Using r2SCAN in the unnamed code, we calculate the Debye temperature of 8 crystals of space group I4_1/amd one by one until we find a value within 20.0 K of 652.6 K.

For each candidate we already have the volume per atom from previous calculations, as listed here:

| candidate | volume per atom (Å³) |
|---|---|
| NbO2 | 11.8 |
| TaBO4 | 8.8 |
| SrWO4 | 16.9 |
| HfTiC2 | 11.4 |
| WPbO4 | 17.3 |
| WB | 10.3 |
| ThSiO4 | 13.5 |
| CaWO4 | 15.0 |

For crystals of space group I4_1/amd, previous results indicate that the Debye temperature mostly falls as the volume per atom rises: a larger volume per atom tends to mean a lower Debye temperature. The choice of candidate follows this trend.

The calculation for NbO2, our first candidate, returns 605.6 K. To bring the value up toward the target, we try a smaller volume per atom. HfTiC2, at 11.4 Å³, gives 659.4 K. This crystal meets the target of 652.6 K within the tolerance, so it is the one we were looking for, found after two runs.